Which of the crystals of space group R3m has the wanted effective hole mass

This section searches 12 crystals of space group R3m for an effective hole mass of 0.670 mₑ, with a tolerance of 0.060 mₑ. The calculations use PBEsol in VASP and proceed candidate by candidate.

For each candidate, the band gap is already known from previous calculations. The table below shows these values.

| candidate | band gap (eV) |
|---|---|
| Y2GaInN4 | 1.01 |
| GaAsO3 | 2.59 |
| ScGe3H3O6 | 1.78 |
| HfSi3C4 | 1.25 |
| ScInCd3O6 | 0.53 |
| Al5SbAs4 | 0.50 |
| Al4GaSbAs4 | 0.42 |
| Zr2NiPtSn2 | 0.69 |
| Zn2HgS3 | 0.67 |
| CsRb3Li2In2Cl12 | 3.33 |
| AlIn4P5 | 0.89 |
| KAsCO | 2.77 |

The choice is guided by a trend seen in earlier results for crystals of space group R3m. In these, the effective hole mass is mostly larger where the band gap is larger. For GaAsO3, the first candidate, the calculation yields 1.567 mₑ. The value lies above the target. A smaller band gap is called for, and ScGe3H3O6, at 1.78 eV, gives 3.561 mₑ. The result for ScGe3H3O6 moved away from the target, against the rule of thumb. The band gap is evidently not all that counts. The search continues. Since the value is too high, the next candidate should have a smaller band gap. For Al4GaSbAs4 (0.42 eV), the result is 0.189 mₑ. By a linear estimate from the last two results, the target corresponds to a band gap near 0.61 eV. The closest remaining candidate is Zn2HgS3 (0.67 eV), which yields 0.309 mₑ. The straight line through the previous two results points to a band gap of about 1.42 eV. The nearest candidate left is HfSi3C4, whose band gap is 1.25 eV. The result is 0.676 mₑ. This meets the target of 0.670 mₑ within the tolerance. The crystal sought has been found after five runs.